# Selecting from crystals of space group P4mm by lattice parameter a

Which of 13 crystals of space group P4mm has a lattice parameter a of 3.8100 Å, within 0.0500 Å? We calculate the lattice parameter a candidate by candidate with rVV10 in the unnamed plane-wave code. Each candidate comes with a known mean atomic mass, as listed here:

| candidate | mean atomic mass (u) |
|---|---|
| CdCu2SiO4 | 41.45 |
| PbZrO3 | 69.28 |
| CdAu2SnO4 | 86.13 |
| Mn2SeS | 55.23 |
| Sr2GeSnF8 | 43.21 |
| In2CdSnO4 | 65.59 |
| PtGeSe2 | 106.41 |
| GeSn3O4 | 61.59 |
| ZnGeO2 | 42.50 |
| GePbSe2 | 109.44 |
| HfGe3Sn2O9 | 51.85 |
| ZnSnO2 | 54.02 |
| CdPbSe2 | 119.39 |

The choice follows a trend seen in earlier results for crystals of space group P4mm. Those with a higher mean atomic mass mostly also have a larger lattice parameter a.

The first candidate is PbZrO3, and its lattice parameter a comes out as 4.1791 Å. Since the result is too high, we go to a lower mean atomic mass: ZnSnO2, at 54.02 u, gives 3.9196 Å. A straight line through the two latest results points to a mean atomic mass near 47.57 u. Of the candidates left, HfGe3Sn2O9 (51.85 u) fits best. It gives 4.0573 Å. For HfGe3Sn2O9 the value moves the wrong way. The mean atomic mass guides the search only in part, and we continue. To lower the result, we pick CdCu2SiO4, whose mean atomic mass is lower at 41.45 u. The calculation gives 3.7193 Å. Drawing a straight line through the last two results, we expect the target at a mean atomic mass of about 44.24 u. The nearest candidate left is Sr2GeSnF8 (43.21 u), which yields 4.2794 Å. This is too high, so we take a crystal with a lower mean atomic mass next: ZnGeO2, whose mean atomic mass is 42.50 u. It gives 3.8381 Å. The value meets the target of 3.8100 Å within the tolerance, so this crystal is the one we want.